### Search over biaxial strain in the (0001) plane for a given volume per atom of SiGe3 (R-3m)

At which biaxial strain in the (0001) plane does the volume per atom of SiGe3 (R-3m) come to 23.474 Å³, within 0.030 Å³? Calculations with PBE in the unnamed code are used to answer this. Only the following settings can be computed: 0, +0.5, +1 and +1.5 %.

The initial run is at 0 %. It gives 22.886 Å³. The value so far is too low. Since stretching a crystal usually gives it more volume, the next setting is +0.5 %, which gives 23.084 Å³. A straight line through the last two runs reaches the target at about +1.48 %. The nearest available setting is +1.5 %, which gives 23.469 Å³. This meets the target within the tolerance. The search ends after three runs.